Task: among 8 crystals that contain titanium, find one with a volume per atom of 14.48 Å³, within 0.50 Å³. Each candidate is calculated in turn with rev-vdW-DF2 in VASP. For every candidate, the mean atomic mass is already available:

```json
[
  {"candidate": "TiNbN2 (P4/mmm)", "mean atomic mass (u)": 42.2},
  {"candidate": "TiTaSe4 (P-3m1)", "mean atomic mass (u)": 90.8},
  {"candidate": "TiP2O6F2 (P-3m1)", "mean atomic mass (u)": 22.2},
  {"candidate": "Ti2InN (P6_3/mmc)", "mean atomic mass (u)": 56.1},
  {"candidate": "Ti3Te2Se2S2 (C2/m)", "mean atomic mass (u)": 69.0},
  {"candidate": "TiWO4 (I-4m2)", "mean atomic mass (u)": 49.3},
  {"candidate": "Zr2TiSe6 (P-3m1)", "mean atomic mass (u)": 78.2},
  {"candidate": "Ti3MoSe6S2 (P3m1)", "mean atomic mass (u)": 64.8}
]
```

Earlier results for crystals that contain titanium show that a higher mean atomic mass mostly goes with a larger volume per atom. We use this to choose.

We begin with TiNbN2 and get 10.27 Å³. The value is too low. A higher mean atomic mass should help, so we try Ti3MoSe6S2 (64.8 u). It gives 20.80 Å³. Linear estimate for the mean atomic mass: about 51.2 u. Nearest remaining candidate: TiWO4, with 49.3 u. Result: 11.00 Å³. From the last two results, a straight line points to a mean atomic mass near 54.8 u. Ti2InN is nearest among the rest, at 56.1 u. It gives 14.29 Å³. This crystal fits. The search stops here.